## Which of the crystals that contain tin has the wanted minimum direct gap

Let's find which of 16 crystals that contain tin reaches a minimum direct gap of 0.719 eV, within 0.070 eV. The minimum direct gap of each candidate comes from r2SCAN+rVV10 in VASP 6.6.1, one at a time.

The table below lists the mean nearest-neighbour distance for every candidate, taken from earlier calculations.

| candidate | structure | mean nearest-neighbour distance (Å) |
|---|---|---|
| SnPbO2 | P4/nmm | 2.256 |
| MgCdSn2O4 | P4mm | 2.134 |
| ZnSn3O4 | Amm2 | 2.094 |
| MoSnS4 | P-6m2 | 2.499 |
| SnSe | wurtzite | 2.825 |
| Si2SnO6 | C2 | 1.653 |
| Sn8TeSe7 | Cm | 2.768 |
| SnTe | Pnma | 2.952 |
| CdSnO2 | Pmn2_1 | 2.247 |
| Sn8Te3Se4S | Pm | 2.776 |
| MgSn5S6 | P4mm | 2.645 |
| ZrSnSe3S | P3m1 | 2.659 |
| SnO | Cmce | 2.139 |
| SiSn | wurtzite | 2.599 |
| SnPbO2 | P4mm | 2.225 |
| SnSe | P6_3mc | 2.734 |

So for crystals that contain tin, the earlier results suggest a rule: when the mean nearest-neighbour distance is larger, the minimum direct gap is mostly smaller. We use that to pick candidates. Let's begin with Sn8TeSe7. Its minimum direct gap is 1.129 eV. The value is above the target, so we move to SnTe, with its larger mean nearest-neighbour distance of 2.952 Å. It gives 0.751 eV. That is within the tolerance, so this crystal is the one we were looking for, found after two runs.